Target: a Young's modulus of 222.28 GPa, within 8.00 GPa, among 13 crystals that contain barium. Each candidate is calculated separately with SevenNet-l3i5 in SevenNet.

Table: volume per atom of the candidates, from earlier calculations.

```
candidate,structure,volume per atom (Å³)
Ba4NbSbS8,C2/m,28.6
Ba3CdFe2O6,C2/m,16.9
BaPbSO5,Cm,17.8
Ba3ZrNb2O9,P4/mmm,14.7
BaSrZnP2,Cmc2_1,27.4
Ba4Co2P3Cl3,C2/m,28.7
Ba2SO5,C2/m,18.5
BaSn2PbO6,P4/mmm,14.4
BaSrCu4O4,I-4m2,16.1
Ba2AlSbO6,P4/mmm,13.3
BaHf2PbO6,P4/mmm,14.6
BaSrTaInO6,F-43m,14.5
Ba2TaAlO6,Fm-3m,13.1
```

In earlier results for crystals that contain barium, volume per atom and Young's modulus mostly move in opposite directions, with a larger volume per atom corresponding to a lower Young's modulus. Candidates are chosen accordingly. Ba3CdFe2O6 is taken first. Result: 112.07 GPa. Since the result falls short of the target, the search turns to Ba2TaAlO6, whose volume per atom is smaller, at 13.1 Å³. Its result is 227.92 GPa. With a deviation from 222.28 GPa inside the tolerance, this crystal is the one sought.